For ZrO2 (P2_1/c), where does the minimum direct gap hit 3.595 eV, to within 0.010 eV, as we vary the biaxial strain in the (001) plane? We find out with PBE in Quantum ESPRESSO 7.5. What we have to work with is a fixed set of settings, namely -1.5, -0.75, 0, +0.75 and +1.5 %.

First we try 0 %. That gives 3.684 eV.

We're too high, and we need a second point to see the trend, so we run at -1.5 %. The result is 3.805 eV.

Since the value moved away from the target, we go to the other side, at +0.75 %, and the result is 3.639 eV.

The linear estimate from the last two runs is about +1.35 %. We take +1.5 %, as close as we can get, which gives 3.600 eV.

That is close enough, and with four runs made the search is finished.